The aim is to find, among 10 crystals of space group I4/mmm, a crystal whose maximum zone-centre phonon frequency without LO shift is 493.3 cm⁻¹ within 40.0 cm⁻¹. Each candidate is calculated in turn with LDA in Quantum ESPRESSO 7.5. Earlier calculations give the volume per atom of each candidate, as listed below.

| candidate | volume per atom (Å³) |
|---|---|
| LiBrF | 16.066 |
| TiGe3 | 16.047 |
| NaBrF | 17.854 |
| BaO2 | 15.708 |
| KLi2BN2 | 10.920 |
| HfTi2C3 | 10.543 |
| Li2SiN2 | 12.952 |
| Li2GeN2 | 13.620 |
| Ca4P2O | 20.348 |
| CaRh2P2 | 14.954 |

Among crystals of space group I4/mmm, a larger volume per atom mostly goes with a lower maximum zone-centre phonon frequency without LO shift, according to earlier results. The choice of candidate follows this.

The first candidate is BaO2, and its maximum zone-centre phonon frequency without LO shift comes out as 939.1 cm⁻¹. Since the value is too high, NaBrF follows, with its larger volume per atom of 17.854 Å³. The result is 364.8 cm⁻¹. Too low, so the search moves to a smaller volume per atom. LiBrF, at 16.066 Å³, gives 492.3 cm⁻¹. Its result matches the target of 493.3 cm⁻¹ within the tolerance, and the search stops after three runs.